### A crystal with a chosen work function from among films that contain niobium

Among 12 films that contain niobium, we look for a work function of 4.13 eV, allowing 0.05 eV. Candidates are calculated one after another with PBEsol in Quantum ESPRESSO 7.5.

Earlier calculations give the mean nearest-neighbour distance of each candidate, listed below.

```json
[
  {"candidate": "TaNbN2(100)", "crystal structure": "Imm2", "film": "10.1 Å", "mean nearest-neighbour distance (Å)": 2.12},
  {"candidate": "TaNbCN(11-20)", "crystal structure": "R3m", "film": "7.8 Å", "mean nearest-neighbour distance (Å)": 2.09},
  {"candidate": "ZrNbN2(11-20)", "crystal structure": "P-6m2", "film": "6.1 Å", "mean nearest-neighbour distance (Å)": 2.09},
  {"candidate": "Ti2NbAl3(10-10)", "crystal structure": "P-3m1", "film": "3.9 Å", "mean nearest-neighbour distance (Å)": 2.67},
  {"candidate": "Nb2CN(10-10)", "crystal structure": "R-3m", "film": "3.6 Å", "mean nearest-neighbour distance (Å)": 2.06},
  {"candidate": "NbV2Si6(001)", "crystal structure": "C222", "film": "6.4 Å", "mean nearest-neighbour distance (Å)": 2.50},
  {"candidate": "TaNbAsP(010)", "crystal structure": "Imm2", "film": "10.2 Å", "mean nearest-neighbour distance (Å)": 2.51},
  {"candidate": "NbP(11-20)", "crystal structure": "WC type", "film": "11.5 Å", "mean nearest-neighbour distance (Å)": 2.49},
  {"candidate": "TiNbRu2(110)", "crystal structure": "P4/mmm", "film": "6.5 Å", "mean nearest-neighbour distance (Å)": 2.62},
  {"candidate": "HfNbC2(11-20)", "crystal structure": "P-6m2", "film": "4.8 Å", "mean nearest-neighbour distance (Å)": 2.12},
  {"candidate": "TiNbO4(100)", "crystal structure": "Imm2", "film": "7.8 Å", "mean nearest-neighbour distance (Å)": 1.84},
  {"candidate": "TiNbN2(001)", "crystal structure": "I4_1/amd", "film": "4.3 Å", "mean nearest-neighbour distance (Å)": 2.12}
]
```

Among films that contain niobium, a larger mean nearest-neighbour distance has mostly gone with a larger work function in earlier results. We use this to pick candidates. The first candidate is Nb2CN(10-10), with a work function of 3.54 eV. The value is too low, and NbP(11-20), having a larger mean nearest-neighbour distance of 2.49 Å, is therefore examined. It gives 4.10 eV. This crystal is the one we were looking for, and the search ends here after two runs.